For ScGaN2 (R-3m), the density depends on the biaxial strain in the (0001) plane. We look for the setting that gives 5.68 g/cm³, within 0.01 g/cm³, using PBEsol in Quantum ESPRESSO 7.5. The available settings are limited to -0.5, 0, +0.5 and +1 %. Other settings cannot be computed.

At -0.5 %, the starting point, the value comes out as 5.81 g/cm³. Here the result is too high. Since stretching a crystal usually lowers its density, we can tell where to look rather than guess. The next run uses 0 %, and it yields 5.77 g/cm³. From the last two points, a straight line predicts the target at roughly +1.12 %. At +1 %, the nearest available setting, we get 5.68 g/cm³. That value is near enough to the target, so we stop after three runs.

The following table sums up the runs. They are listed in the same order as they were performed.

```
strain (%)	density (g/cm³)
-0.5	5.81
0	5.77
1	5.68
```